At which biaxial strain in its plane does the band gap of PbSnS2 (single layer) reach 1.84 eV, within 0.01 eV? I answered this with HSE06@PBE calculations in GPAW 26.7.0. The crystal structures were relaxed with PBE before these calculations. I have -0.75, 0, +0.75 and +1.5 % to choose from when setting up runs, and nothing in between.

First run: 0 %, result 1.90 eV.

That is too high, and one run does not show which way to go, so I tried −0.75 %. It gives 1.84 eV.

The target of 1.84 eV is met within the tolerance, and the search stops.